**Selection from crystals that contain aluminium by minimum direct gap**

Using PBEsol in the unnamed plane-wave code, we calculate the minimum direct gap of 13 crystals that contain aluminium in sequence until one reaches 1.747 eV within 0.070 eV.

Known values of mean atomic mass for the candidates are as follows.

| candidate | structure | mean atomic mass (u) |
|---|---|---|
| AlSb | zinc blende | 74.4 |
| AlIn2Sb3 | Imm2 | 103.7 |
| Al3In2N5 | Immm | 38.1 |
| GaAlN2 | C2/m | 31.2 |
| TiAl2Ru | F-43m | 50.7 |
| AlInBP3 | Cm | 40.9 |
| Al3AsP2 | P3m1 | 36.3 |
| Al3InN4 | Amm2 | 31.5 |
| YAlGaInO6 | R3 | 39.6 |
| AlCuSe2 | R-3m | 62.1 |
| Al3GaInN5 | R3m | 33.6 |
| AlInBN3 | P3m1 | 32.4 |
| Zn2AlAgSe4 | I-42m | 72.7 |

For crystals that contain aluminium, a smaller minimum direct gap has mostly been found together with a higher mean atomic mass, and the selection relies on this.

For Al3InN4, the first candidate, the minimum direct gap comes out as 1.901 eV.

The value is too high. Next comes Al3AsP2, with a higher mean atomic mass of 36.3 u, giving 2.363 eV.

Contrary to the expected trend, Al3AsP2 moves the result away from the target. The mean atomic mass is clearly not the whole story. To lower the result, the search moves to a higher mean atomic mass with AlCuSe2 (62.1 u), which gives 1.744 eV.

No further candidates need to be examined, since this crystal meets the tolerance.